### Biaxial strain in the (001) plane as a means of setting the density of TiAlCoPt (Pmmm)

The aim is to find, by calculation with MACE-MPA-0 in MACE 0.3.16, the biaxial strain in the (001) plane for which the density of TiAlCoPt (Pmmm) equals 10.01 g/cm³ within 0.01 g/cm³. Calculations are available at -2.4, -1.6, -0.8 and 0 % and at no other settings.

We begin at 0 %, where the calculation yields 9.86 g/cm³.

So far the result is too low. It is known that stretching a crystal usually lowers its density, and this points the search toward −0.8 %. The value there is 9.93 g/cm³.

A straight line through the last two runs reaches the target at about −1.71 %. The nearest available setting is −1.6 %, which gives 10.01 g/cm³.

This lies within the tolerance of the target, and the search ends after three runs.